The question here is which of 10 crystals of space group P2/m that contain tellurium has a formation energy of -0.799 eV/atom, within 0.020 eV/atom. We calculate the formation energy for one candidate at a time with rev-vdW-DF2 in Quantum ESPRESSO.

The table below gives the mean atomic mass of each candidate, which is known beforehand.

<table>
<tr><th>candidate</th><th>mean atomic mass (u)</th></tr>
<tr><td>TiSnTe4</td><td>113</td></tr>
<tr><td>ZrTiTe4</td><td>108</td></tr>
<tr><td>PtWTe2Se2</td><td>132</td></tr>
<tr><td>Zr2TiMoTe8</td><td>112</td></tr>
<tr><td>PdPtTe4</td><td>135</td></tr>
<tr><td>HfMoTe2Se2</td><td>115</td></tr>
<tr><td>PtSnTe4</td><td>137</td></tr>
<tr><td>TaPtTe2S2</td><td>116</td></tr>
<tr><td>GeSnSb4Te8</td><td>121</td></tr>
<tr><td>ZrSnTe4</td><td>120</td></tr>
</table>

The choice is guided by a trend seen in earlier results for crystals of space group P2/m that contain tellurium: the ones with a higher mean atomic mass mostly have a higher formation energy.

We start with PdPtTe4, which gives -0.317 eV/atom. That is too high, so we pick a crystal with a lower mean atomic mass next: TiSnTe4, whose mean atomic mass is 113 u. It gives -0.384 eV/atom. Too high, so the next candidate should have a lower mean atomic mass. We take ZrTiTe4 (108 u) and get -0.798 eV/atom. This is close enough to the target of -0.799 eV/atom, so the search ends with this crystal after three runs.